To establish the strain along [010] under uniaxial stress that gives LiYAgP2 (Pmmm) a uniaxial stress of 2.574 GPa (tolerance 0.300 GPa), a series of PBEsol calculations was performed with VASP. Runs are available at -2, -1, +1 and +2 % and at no other settings.

An initial calculation at +1 % returned 1.383 GPa. It is known that more stretching needs more tensile stress. With the current value too low, the search moved to +2 %, where the result was 2.742 GPa.

With this value inside the tolerance, the search was concluded. Interpolating between the runs, exactly 2.574 GPa would be reached at about +1.88 %.